This search looks for the pressure that brings the Drude plasma energy of Cu3Pt (Cu3Au type) to 6.812 eV, within 0.009 eV, using PBEsol in the unnamed plane-wave code. Runs are possible only at 0, 3, 6, 9 and 12 GPa.

The first run, at 0 GPa, gives 6.620 eV. The first run used an extreme setting and gave a value that is too low, so only settings on one side remain. Next is 3 GPa, which gives 6.674 eV. The last two runs give a linear estimate of about 10.7 GPa. Nearest available: 12 GPa, with 6.832 eV. The results at 3 GPa and 12 GPa bracket the target. A run at 9 GPa, in between, gives 6.785 eV. The target of 6.812 eV is bracketed by 9 GPa and 12 GPa, adjacent settings whose results both fall outside the tolerance. The nearer one is 12 GPa (6.832 eV). By straight-line interpolation the target would be reached at about 10.7 GPa.